Which of 9 crystals that contain germanium has a density of 6.65 g/cm³ (tolerance 0.20 g/cm³)? Candidates are evaluated sequentially with revPBE in SIESTA.

The candidates and their known mean atomic mass:

```
candidate          mean atomic mass (u)
TiVGe4 (F222)                      64.9
TiTaSiGe (Cm)                      82.4
Ni2AuGe (Heusler)                  96.7
PdPt3Si3Ge (Pm)                   106.1
ZrTi3Si2Ge2 (Pm)                   54.5
Ge3N4 (P6_3/m)                     39.1
ScGeSbTe4 (Cmme)                  107.1
Ni3PdGe4 (Pm)                      71.6
Si2GeO6 (C222)                     25.0
```

Previous results for crystals that contain germanium establish a tendency for the density to be higher where the mean atomic mass is higher. The search makes use of this.

1. Starting with TiTaSiGe, the density is 8.37 g/cm³.
2. The next candidate, TiVGe4, has a lower mean atomic mass of 64.9 u, chosen because the last result was too high. Its result is 6.71 g/cm³.

The crystal therefore matches the target of 6.65 g/cm³ within tolerance, after two runs.